Which of 9 crystals of two elements has an elastic constant C11 of 299.40 GPa, to within 10.00 GPa? Each candidate is calculated in turn with PET-OMat-S in UPET. Each candidate's volume per atom is already known from earlier work and is given in the table below.

| candidate | structure | volume per atom (Å³) |
|---|---|---|
| Na2Pt | P6_3/mmc | 21.663 |
| Ta2Ni | I4/mcm | 15.624 |
| PtRu4 | I4/mmm | 14.198 |
| Mg3In | Cu3Au type | 22.574 |
| LuH2 | fluorite | 10.509 |
| CoSn | P6/mmm | 17.111 |
| Li3In | Fm-3m | 18.246 |
| NiPt | P4/mmm | 13.316 |
| RuO2 | rutile | 10.616 |

Earlier results for crystals of two elements show that those with a larger volume per atom mostly have a lower elastic constant C11, which guides the choice of candidate.

1. The first calculation, for Li3In, gives an elastic constant C11 of 33.03 GPa.
2. The value is below the target. The next candidate has a smaller volume per atom: RuO2, at 10.616 Å³, which gives 304.58 GPa.

This is the crystal that matches 299.40 GPa, so the search finishes here.